**Crystals of space group Pm that contain silicon with a given lattice parameter a**

The search seeks, among 13 crystals of space group Pm that contain silicon, one with a lattice parameter a of 5.12 Å to within 0.06 Å, calculating each candidate in turn with RPBE in SIESTA 5.4.2.

The table lists the known mean atomic mass of every candidate.

\begin{tabular}{lr}
\hline
candidate & mean atomic mass (u) \\
\hline
ZrTa3Si4 & 93 \\
Pd4PtRuSi3 & 90 \\
Ti3NiSi4 & 39 \\
ZrTi3Si4 & 43 \\
CoNiSiGe & 55 \\
Ru4Si3Ge & 70 \\
CoPd4PtSi3 & 85 \\
Mg3In3SiGe & 65 \\
ZrV3Si4 & 45 \\
PdPtSi & 110 \\
NiPtSi2 & 77 \\
NiPdPt2Si4 & 83 \\
VCo2Ni2Si3 & 46 \\
\hline
\end{tabular}

Candidates are selected according to a trend among crystals of space group Pm that contain silicon: earlier results show that a higher mean atomic mass mostly goes with a larger lattice parameter a.

1. The first candidate, PdPtSi, gives a lattice parameter a of 6.48 Å.
2. To lower the result, Mg3In3SiGe, with a lower mean atomic mass of 65 u, is calculated next: 6.87 Å.
3. With Mg3In3SiGe the result moved away from the target, so mean atomic mass is an imperfect guide. To lower the result, Ti3NiSi4, with a lower mean atomic mass of 39 u, is calculated next: 5.00 Å.
4. From the last two results, a linear estimate gives a mean atomic mass of about 41 u. The closest candidate left is ZrTi3Si4 (43 u), which gives 5.13 Å.

ZrTi3Si4 meets the target of 5.12 Å with 5.13 Å, after four runs.